We search 9 crystals that contain indium for a Fermi velocity of 7.6 ×10⁵ m/s within 0.2 ×10⁵ m/s, running PBE in VASP for one candidate after another.

Known values of the mean atomic mass for the candidates:

```
candidate	structure	mean atomic mass (u)
In2Pd	R3m	112.02
In2SbP	C222	95.59
InCuAu2	P4/mmm	143.08
InCuPd	P3m1	94.93
MnInCu2	Heusler	74.21
LiIn2Pd	Heusler	85.75
GaInP2	R-3m	61.62
MnInNi2	Heusler	71.79
InPb	R-3m	161.01
```

Among crystals that contain indium, a higher mean atomic mass has mostly gone with a higher Fermi velocity in earlier results. The search uses this to pick candidates.

We start with LiIn2Pd. Its Fermi velocity comes out as 10.4 ×10⁵ m/s. Above the target, so the search turns to a lower mean atomic mass. GaInP2, at 61.62 u, yields 6.7 ×10⁵ m/s. From a linear estimate, the target lies at a mean atomic mass of about 67.49 u. Among the candidates left, MnInNi2 is closest with 71.79 u, giving 4.7 ×10⁵ m/s. For MnInNi2, the result moved the wrong way. The mean atomic mass is evidently not the only factor. Since the value is too low, we choose MnInCu2, whose mean atomic mass is higher at 74.21 u. The result is 7.6 ×10⁵ m/s. With this result, the sought crystal is found and the search is complete.